A crystal with an effective electron mass of 0.45 mₑ, within 0.03 mₑ, is sought among 14 crystals of space group P3m1. One candidate at a time is calculated with LDA in CP2K 2026.2. Previous calculations give the minimum direct gap of all candidates. They are shown in the following table.

```
candidate	minimum direct gap (eV)
Ga3InS4	1.187
ScAlP2	1.674
ZnPbSe2	1.157
Sc2BN3	2.221
Zn3Cd3SeS5	1.038
MgZn3Se4	1.337
ScAlIn2N4	1.050
HgPbS2	0.843
MgCdSeS	1.162
ZrSnS4	1.398
Zn2TeSe	0.434
AlGa2Sb3	0.361
LaYSe3	1.465
Al4Sb3As	0.376
```

Earlier results are available for crystals of space group P3m1. They show that the effective electron mass mostly rises with the minimum direct gap, so a larger minimum direct gap points to a larger effective electron mass. This guides the selection.

Starting with HgPbS2, the result is 0.32 mₑ. The value lies below the target. The next choice is ScAlIn2N4, with a larger minimum direct gap of 1.050 eV. It gives 0.19 mₑ. The result for ScAlIn2N4 moved away from the target, against the rule of thumb. The minimum direct gap is therefore not all that counts. Since the value is too low, LaYSe3 is taken next for its larger minimum direct gap of 1.465 eV. The result is 0.43 mₑ. The result agrees with the target of 0.45 mₑ within the tolerance. This crystal is the one looked for.